This entry records a search for the pressure that brings the volume per atom of Zr2PbO3 (P-6m2) to 13.531 Å³, with a tolerance of 0.060 Å³. Each run uses PBEsol in VASP. Runs can be carried out at 0, 3, 6 and 9 GPa, and nowhere in between.

A first run at 0 GPa yields 14.348 Å³. At this stage the result is too high. It is known that pressure lowers the volume per atom, so the search moved to 6 GPa, which gave 13.529 Å³. The result is within the tolerance, and no further runs are needed. An interpolation between the runs puts the point of exactly 13.531 Å³ at roughly 5.99 GPa.